**Crystals of four elements: screening by minimum direct gap**

The minimum direct gap of 12 crystals of four elements is calculated one by one with PBE+D3 in SIESTA 5.4.2 until one comes to 0.68 eV within 0.05 eV. The crystal structures were relaxed beforehand with PBE+D3(BJ). For every candidate the mean atomic mass is available beforehand:

| candidate | mean atomic mass (u) |
|---|---|
| K4PbTeC (R3m) | 71.9 |
| Ga8Te3Se3S2 (Pm) | 77.6 |
| BiSbSe2I2 (Pmn2_1) | 123.7 |
| Bi5SbTe5Se4 (Cm) | 141.4 |
| K4PbSeC (R3m) | 64.9 |
| CaMgPI (R3m) | 55.6 |
| Ga6In2Se5S3 (P3m1) | 71.2 |
| GaIn7TeSe7 (P3m1) | 97.1 |
| K4PbCS (R3m) | 58.2 |
| SbAsTe2S (R3m) | 96.8 |
| Ga4TeSe2S (R3m) | 74.6 |
| BiSbTe2Se (Pm) | 133.0 |

The candidates are crystals of four elements. Earlier results for crystals of four elements indicate that a higher mean atomic mass mostly comes with a smaller minimum direct gap, and this guides which candidate is tried. Starting with CaMgPI, the calculated minimum direct gap is 2.39 eV. The next candidate, BiSbTe2Se, has a higher mean atomic mass of 133.0 u and gives 0.15 eV. A straight line through the last two results puts the target at a mean atomic mass of about 114.7 u. BiSbSe2I2 comes nearest among those left (123.7 u) and gives 1.38 eV. Search ended without a match. The results so far and the search rule place the wanted crystal at a mean atomic mass between 123.7 u and 133.0 u, but none of the untried candidates falls in that range. The closest result was that of BiSbTe2Se, at 0.15 eV.